Using VASP 6.6.1 with PBE, we search for the share of Pt replaced by Pd at which Pt (fcc) reaches a density of 21.0 g/cm³, within 0.5 g/cm³. Calculations are available only at the following settings: 0, 25, 50, 75 and 100 %.

At 100 %, the first calculation gives 11.6 g/cm³. Since the first run already sat at one end of the range of settings and its value was too low, the remaining candidates all lie on one side of it. Of these, 50 % comes next, and it gives 16.3 g/cm³.

A linear estimate from the last two runs puts the target at about 0 %. The nearest setting we can use is 0 %, and it gives 20.7 g/cm³. This is within the tolerance of the target, so the search ends here.

For reference, the runs described above are collected in the following table, in the order they were carried out.

<table>
<tr><th>share replaced (%)</th><th>density (g/cm³)</th></tr>
<tr><td>100</td><td>11.6</td></tr>
<tr><td>50</td><td>16.3</td></tr>
<tr><td>0</td><td>20.7</td></tr>
</table>